Using LAMMPS at the MEAM level, we search for the strain along [001] under uniaxial stress that brings the transverse strain of Al (fcc) to -0.3 % within 0.1 %. Runs are available at -2, -1, +1 and +2 % and at no intermediate values.

The first run, at +2 %, gives -0.7 %.

Because a crystal that is stretched in one direction usually shrinks across it, a result that is too low points to +1 % as the next setting. This run gives -0.3 %.

This lies within the tolerance of the target, so the search ends after two runs.